# Screening crystals of space group R-3m for a target maximum zone-centre phonon frequency without LO shift

This search identifies, among 8 crystals of space group R-3m, a crystal whose maximum zone-centre phonon frequency without LO shift equals 273.4 cm⁻¹ within 20.0 cm⁻¹, calculating one candidate at a time (SevenNet-0, SevenNet 0.13.0).

Earlier calculations give the volume per atom of each candidate:

<table>
<tr><th>candidate</th><th>volume per atom (Å³)</th></tr>
<tr><td>VMoN2</td><td>9.55</td></tr>
<tr><td>RbLuO2</td><td>18.44</td></tr>
<tr><td>ScCuF4</td><td>12.55</td></tr>
<tr><td>ZrAlC2</td><td>11.53</td></tr>
<tr><td>GdScTe2</td><td>27.86</td></tr>
<tr><td>Mg4Zn3O7</td><td>9.88</td></tr>
<tr><td>Ta8C5</td><td>13.19</td></tr>
<tr><td>InSb</td><td>28.85</td></tr>
</table>

Guided by earlier results, in which crystals of space group R-3m with a larger volume per atom mostly show a lower maximum zone-centre phonon frequency without LO shift, the search proceeds accordingly.

First, GdScTe2 is calculated: 200.4 cm⁻¹. Since the value lies below the target, we turn to Ta8C5, whose volume per atom is smaller at 13.19 Å³. It gives 672.0 cm⁻¹. To lower the result, the next candidate has a larger volume per atom: RbLuO2 at 18.44 Å³, yielding 537.6 cm⁻¹. The search ends without a match. The results so far and the guiding rule place the wanted volume per atom between 18.44 Å³ and 27.86 Å³, but no untried candidate falls in this interval. The closest result is that of GdScTe2, at 200.4 cm⁻¹.